We seek the biaxial strain in its plane at which SiGeSn2Se8 (single layer) has a band gap of 0.27 eV, within 0.01 eV. The calculations use PBE in GPAW. The available settings are 0, +1.2, +2.4 and +4.8 %. No others can be used.

At +2.4 %, the first run yields 0.22 eV.

The result falls short of the target. We need a second point to see the trend. At +4.8 %, the value is 0.26 eV. This matches the target of 0.27 eV within the tolerance. The search ends after two runs.